Screening crystals of two elements for a target transverse speed of sound

The question is which of 15 crystals of two elements has a transverse speed of sound of 3.15 km/s, within 0.10 km/s. We calculate the transverse speed of sound with PBE in CP2K 2026.2, one candidate at a time. For each candidate, the mean nearest-neighbour distance is known from previous calculations, as listed below.

| candidate | structure | mean nearest-neighbour distance (Å) |
|---|---|---|
| ReGe2 | I4/mmm | 2.71 |
| TiO2 | P4_2/mnm | 1.96 |
| LaSb | rock salt | 3.28 |
| ZrO2 | fluorite | 2.22 |
| SrSe | rock salt | 3.16 |
| SiGe9 | R3m | 2.48 |
| PtSi | wurtzite | 2.35 |
| Ge3C | Pmn2_1 | 2.05 |
| RuSb2 | Pnnm | 2.67 |
| Si3Sn | Fmm2 | 2.43 |
| ZnS | wurtzite | 2.36 |
| YGa3 | Cu3Au type | 3.03 |
| ZnPb | CsCl type | 3.19 |
| OsP2 | Pnnm | 2.29 |
| HfAl3 | Cu3Au type | 2.89 |

For crystals of two elements, previous results suggest that the mean nearest-neighbour distance and the transverse speed of sound tend to move in opposite directions: a larger mean nearest-neighbour distance mostly means a lower transverse speed of sound. The search makes use of this.

The first candidate is ZrO2, and its transverse speed of sound comes out as 4.36 km/s. The result is above the target, which points to a crystal with a larger mean nearest-neighbour distance. Next is RuSb2 (2.67 Å), giving 3.01 km/s. The target lies higher, so we went to a crystal with a smaller mean nearest-neighbour distance: SiGe9, at 2.48 Å, which gives 3.07 km/s. That matches the target of 3.15 km/s within the tolerance, and the search ends after three runs.